# Screening crystals of space group Pm-3m for a target entropy at 298 K

Which of 10 crystals of space group Pm-3m has an entropy at 298 K of 26.1 J/(K·mol of atoms), within 1.0 J/(K·mol of atoms), is determined by calculating the entropy at 298 K of one candidate at a time with PBEsol in VASP. For each candidate, the volume per atom from earlier calculations is given in the following table.

| candidate | volume per atom (Å³) |
|---|---|
| CsK3I4 | 47.2 |
| CaPb3Te4 | 33.1 |
| CaPb3Se4 | 27.8 |
| CaPb3S4 | 25.0 |
| LaPb3S4 | 25.8 |
| Sc3SnC | 18.0 |
| Ti4CN3 | 9.4 |
| Ag4Br3Cl | 22.2 |
| Y4As3P | 23.3 |
| Cs3RbBr4 | 45.3 |

Among crystals of space group Pm-3m, a larger volume per atom has in earlier results mostly gone with a higher entropy at 298 K, and the choice is made accordingly.

CsK3I4 is calculated first. Its entropy at 298 K is 57.5 J/(K·mol of atoms). Since the value exceeds the target, the search moves to a smaller volume per atom and takes Ag4Br3Cl (22.2 Å³). Its result is 51.2 J/(K·mol of atoms). As the result lies above the target, Ti4CN3 is chosen next for its smaller volume per atom of 9.4 Å³. It yields 13.7 J/(K·mol of atoms). A linear estimate from the last two results puts the target near a volume per atom of 13.6 Å³. The nearest remaining candidate is Sc3SnC (18.0 Å³), which yields 25.7 J/(K·mol of atoms). This lies within the tolerance, which identifies this crystal as the one sought.